The aim of this search is the strain along [0001] under uniaxial stress that brings the band gap of NaS (P6_3/mmc) to 2.32 eV within 0.01 eV. All runs use HSE06 in VASP. For the structures I used geometries previously relaxed with PBE. My runs are restricted to -1, -0.5, 0, +0.5 and +1 %.

At +0.5 % I get 2.35 eV.
This is too high. One run does not tell me which direction to go, so I made a second run at −0.5 %, which gives 2.39 eV.
The linear estimate from the last two runs is about +1.25 %. At +1 %, the nearest setting I can use, the result is 2.32 eV.
This result lies within the tolerance, and I ended the search at this point.